The question here is at which pressure the density of MoSi2 (I4/mmm) reaches 6.44 g/cm³, within 0.02 g/cm³. Calculations with PBE in Quantum ESPRESSO are used to answer it. Calculations are available only at the following settings: 0, 4, 8 and 12 GPa.

Starting at 0 GPa, the result is 6.20 g/cm³. With the result too low, we can rely on a simple physical fact: pressure raises the density. The setting that this suggests next is 4 GPa, and it gives 6.32 g/cm³. A linear estimate from the last two points puts the target near 8.0 GPa, so we run at 8 GPa, the closest setting, and obtain 6.43 g/cm³. With that, the target is met within the tolerance, and the search ends.